Which of the crystals that contain barium has the wanted minimum direct gap: work so far

Which of the 9 crystals that contain barium reaches a minimum direct gap of 3.5 eV, within 0.2 eV? We answer this by calculating candidates one at a time with HSE06@PBE in GPAW. Before these calculations, the structures had already been relaxed with PBEsol. Below is the mean atomic mass of each candidate, which is available before any of the new calculations.

| candidate | mean atomic mass (u) |
|---|---|
| BaCaZr2O6 (Cmmm) | 45.59 |
| Ba5As3H (P6_3/mcm) | 101.38 |
| BaMoO4 (I4_1/a) | 49.55 |
| Ba2TaInO6 (P4/mmm) | 66.64 |
| BaTa2O6 (Pbam) | 66.14 |
| BaGaBO3F2 (P6_3/m) | 37.98 |
| BaPTe3 (P2_1/c) | 110.22 |
| BaSn2PbO6 (Pmm2) | 67.79 |
| BaHfN2 (R3m) | 85.96 |

We let earlier results guide the search. For crystals that contain barium, those with a higher mean atomic mass have mostly shown a smaller minimum direct gap.

We started with BaMoO4, which gives 5.9 eV. Since the value is too high, we picked BaHfN2, which has a higher mean atomic mass of 85.96 u. The result is 3.4 eV. With this value inside the tolerance, the search is complete and this crystal is the answer.